## Search over pressure for a prescribed lattice parameter a in Mg2Pb (antifluorite)

The aim is to find the pressure at which the lattice parameter a of Mg2Pb (antifluorite) equals 6.67 Å to within 0.01 Å. Calculations were performed with r2SCAN+SOC in VASP. Within this data set, the setting takes the values 0, 1.5, 3 and 4.5 GPa only.

The first run, at 0 GPa, gives 6.81 Å. The value obtained so far is too high, and pressure usually shortens the lattice parameters. The search therefore moved to 3 GPa, where the result is 6.67 Å. This value lies within the tolerance of the target, and the search stops here.